Setting the biaxial strain in the (001) plane for a given volume per atom of Y2MoGeS8 (I-4m2)

The volume per atom of Y2MoGeS8 (I-4m2) is to be brought to 23.9 Å³, within 0.1 Å³, by choice of the biaxial strain in the (001) plane. Runs at several settings are calculated with PBEsol in Quantum ESPRESSO 7.5. Runs can be performed at the following settings only: -3, -2, -1 and 0 %.

A starting run at -3 % yields 23.2 Å³. It is known that stretching a crystal usually gives it more volume. With the current value too low, the search was therefore moved to -2 %, which gave 23.6 Å³. A straight line through the last two runs reaches the target at about -1.3 %. The nearest available setting, -1 %, gives 23.9 Å³. Since the tolerance is satisfied, the search stops at this point, after three runs.